This section looks for a minimum direct gap of 2.16 eV, to within 0.09 eV, among 8 crystals that contain bromine. The minimum direct gap of each candidate is computed separately with vdW-DF2 in SIESTA 5.4.2. Earlier calculations give the volume per atom for every candidate, as shown in the following table.

<table>
<tr><th>candidate</th><th>structure</th><th>volume per atom (Å³)</th></tr>
<tr><td>Ca6Bi3Br2Cl</td><td>P31m</td><td>38.731</td></tr>
<tr><td>Li4BrCl3</td><td>Cmmm</td><td>18.875</td></tr>
<tr><td>Ca6Sb3Br2Cl</td><td>P31m</td><td>37.413</td></tr>
<tr><td>TiPbBr6</td><td>R3</td><td>33.050</td></tr>
<tr><td>Ca6P3Br2Cl</td><td>P31m</td><td>31.151</td></tr>
<tr><td>Ca6As3Br2Cl</td><td>P31m</td><td>32.891</td></tr>
<tr><td>KBrO3</td><td>P2_1/m</td><td>19.114</td></tr>
<tr><td>BiBr3</td><td>P2_1/c</td><td>36.776</td></tr>
</table>

Among crystals that contain bromine, a larger volume per atom has mostly gone with a smaller minimum direct gap in earlier results, and the search uses this as a guide. The first candidate is TiPbBr6, with a minimum direct gap of 1.30 eV. This is too low, so a crystal with a smaller volume per atom is next: Ca6P3Br2Cl, with a volume per atom of 31.151 Å³. It gives 2.15 eV. This crystal meets the target of 2.16 eV within the tolerance, and the search stops.